Target: an elastic constant C44 of 589.2 GPa for C (diamond), within 2.0 GPa. The pressure is varied. Runs use PBEsol in Quantum ESPRESSO. Runs are available only at 0, 4, 8 and 12 GPa.

The search starts at 0 GPa. The result is 576.8 GPa.

First run: extreme setting, value too low. Remaining settings lie on one side. Run at 4 GPa gives 588.0 GPa.

This is within the tolerance. The search ends.